GeC (P3m1): adjusting biaxial strain in the (0001) plane to reach a given maximum zone-centre phonon frequency without LO shift

The task in this entry is to find the biaxial strain in the (0001) plane at which the maximum zone-centre phonon frequency without LO shift of GeC (P3m1) comes to 797 cm⁻¹, with a tolerance of 2 cm⁻¹. I use PBEsol in the unnamed code. For this question I am restricted to runs at -4.5, -3, -1.5 and 0 %.

I start at 0 % and obtain 769 cm⁻¹.

I began at an extreme setting, and the value came out too low. That leaves the settings on a single side, and of these I take -3 % next. The result is 797 cm⁻¹.

With this value inside the tolerance, the search is complete after two runs.